## Search among crystals of space group P6/mmm for a crystal with a given volume per atom

I want to find, among 12 crystals of space group P6/mmm, one with a volume per atom of 29.4 Å³, within 1.0 Å³. I compute the candidates one after another with PBE in the unnamed code. I use the known mean atomic mass of each candidate, given in this table:

<table>
<tr><th>candidate</th><th>mean atomic mass (u)</th></tr>
<tr><td>BSb2As3</td><td>79.85</td></tr>
<tr><td>Lu5N</td><td>148.14</td></tr>
<tr><td>Tl2Sn2H5</td><td>72.36</td></tr>
<tr><td>ZrHfSe3</td><td>101.33</td></tr>
<tr><td>BiTe3</td><td>147.94</td></tr>
<tr><td>Sn2Sb2Te</td><td>121.71</td></tr>
<tr><td>SnTe</td><td>123.16</td></tr>
<tr><td>LaScF2</td><td>55.47</td></tr>
<tr><td>FeSi</td><td>41.97</td></tr>
<tr><td>NaB4</td><td>13.25</td></tr>
<tr><td>Mg3Sn2N2</td><td>48.34</td></tr>
<tr><td>PdIr3B</td><td>138.78</td></tr>
</table>

For crystals of space group P6/mmm, earlier results show the mean atomic mass and the volume per atom mostly rising together: a higher mean atomic mass, a larger volume per atom. I choose the candidates with this in mind. The first candidate is NaB4, which gives 11.5 Å³. The last value is too low. I continue with ZrHfSe3, whose mean atomic mass of 101.33 u is higher, and get 29.7 Å³. The result is close enough to 29.4 Å³, so this crystal is my answer.